The search concerns 14 crystals of space group F-43m, of which one with an electronic permittivity of 1.981 (within 0.200) is wanted. Each electronic permittivity is calculated separately with PBE in VASP 6.6.1.

The minimum direct gap of each candidate is known from earlier calculations and is listed below.

```
candidate   minimum direct gap (eV)
CsClO4                        5.280
BaCaYAsO6                     3.406
SrTiSnPbO6                    2.906
BaHfTiSnO6                    2.470
RbNaTiF6                      4.762
KAgGeF6                       2.223
TiSiO4                        4.213
HfTiO4                        3.999
BaCaYTaO6                     3.373
SnSiO4                        2.772
CsKSnCl6                      2.550
BaSrHfTiO6                    2.405
HfSiO4                        4.784
TlClO4                        4.557
```

Earlier results for crystals of space group F-43m indicate that a larger minimum direct gap mostly comes with a lower electronic permittivity, and the candidates are chosen with this in mind.

For TlClO4, taken first, the electronic permittivity is found to be 2.513. The value lies above the target. The next candidate, HfSiO4, has a larger minimum direct gap (4.784 eV) and yields 2.233. This is too high, so a crystal with a larger minimum direct gap is taken next: CsClO4, with 5.280 eV. It gives 2.091. The target value of 1.981 is reached with this crystal, after three runs in total.